Using GFN1-xTB in tblite, we search for the strain along [010] under uniaxial stress that gives AlGa3As3P (Amm2) a volume per atom of 23.131 Å³, within 0.020 Å³. The choice is limited to -1.6, -0.8, 0, +0.8 and +1.6 %, because runs were possible only at these settings.

The first run, at 0 %, gives 22.995 Å³. Up to this point the value was too low. It is known that stretching a crystal usually gives it more volume, so the search moved to +1.6 % and obtained 23.177 Å³. Since the results at 0 % and +1.6 % are on opposite sides of the target, +0.8 % is tried next and gives 23.091 Å³. The neighbouring settings +0.8 % and +1.6 % gave results on either side of 23.131 Å³, but neither came within the tolerance. The closer of the two was +0.8 %, with 23.091 Å³. A straight line between the two results reaches 23.131 Å³ at about +1.17 %.

The runs described so far are summarised below in the order in which they were made.

| strain (%) | volume per atom (Å³) |
|---|---|
| 0 | 22.995 |
| 1.6 | 23.177 |
| 0.8 | 23.091 |